Finding the biaxial strain in the (110) plane that gives GaP (zinc blende) a target minimum direct gap

At which biaxial strain in the (110) plane does the minimum direct gap of GaP (zinc blende) come to 1.928 eV, within 0.030 eV? Calculations with r2SCAN in the unnamed plane-wave code answer the question. A run is possible at -1, 0, +1 and +2 %, and at no setting in between or beyond.

The search begins at 0 %, which gives 2.361 eV. The value lies above the target. A single run cannot tell the direction, so we try +2 % next and obtain 1.917 eV. This value falls within the tolerance of the target, so the search ends here after two runs. By interpolation, the value would be exactly 1.928 eV at about +1.95 %.